# Using biaxial strain in the (001) plane to adjust the mean nearest-neighbour distance of Sn4Pb2Te3Se3 (P2/m)

Our task is to find the biaxial strain in the (001) plane that brings the mean nearest-neighbour distance of Sn4Pb2Te3Se3 (P2/m) to 2.981 Å, within 0.002 Å. Each trial is a calculation with LDA, run in CP2K 2026.2. Not every setting can be computed. The runs are limited to -3.6, -2.4, -1.2 and 0 %.

The first run, at 0 %, gives 3.012 Å.

Here the result is too high. Since stretching a crystal usually moves its atoms apart, we can tell where to look rather than guess. The next run uses −1.2 %, and it yields 2.998 Å.

Following the straight line through the last two runs leads to about −2.7 %. So the next run is at −2.4 %, which yields 2.986 Å.

Still short of the target, we push on in the same direction. At −3.6 % the value is 2.977 Å.

We have now tried −3.6 % and −2.4 %, which sit next to each other among the settings. Their results lie on either side of 2.981 Å, but neither is close enough. The best we can report is −3.6 %, with 2.977 Å. A straight line between the two points meets the target at roughly −3.1 %.